# Exercise: screening sheets that contain cadmium for a chosen ionisation energy

Which of 13 sheets that contain cadmium has an ionisation energy of 6.2 eV, within 0.1 eV? I calculate the ionisation energy with HSE06@PBE in GPAW, one candidate at a time. The crystal structures come from an earlier relaxation with PBE+D3(BJ). The table below lists the band gap of each candidate, taken from earlier calculations.

\begin{tabular}{lrr}
\hline
candidate & form & band gap (eV) \\
\hline
ZnCd3Se4 & single layer & 2.88 \\
CdHgBr4 & 2 layers & 3.12 \\
CdGeI4 & 3 layers & 2.59 \\
In2Cd2O5 & single layer & 1.92 \\
ZnCdBr4 & single layer & 4.46 \\
ZnCdCl4 & single layer & 5.43 \\
ZnCd2Cl6 & single layer & 5.37 \\
CaCdCl4 & 2 layers & 5.31 \\
CdI2 & parallel, I over a deeper I & 3.20 \\
CdGeCl6 & single layer & 3.88 \\
CdMoTeO6 & 2 layers & 4.50 \\
MgCdCl4 & single layer & 5.58 \\
CaCdBr4 & 3 layers & 4.28 \\
\hline
\end{tabular}

I choose the candidates using a trend from earlier results: among sheets that contain cadmium, the ionisation energy is mostly higher where the band gap is larger. For CaCdCl4, the first candidate, I get an ionisation energy of 9.0 eV. The result is above the target. I therefore choose CdGeI4, with a smaller band gap of 2.59 eV, and get 6.2 eV. So this crystal is the one I wanted, and I stop here.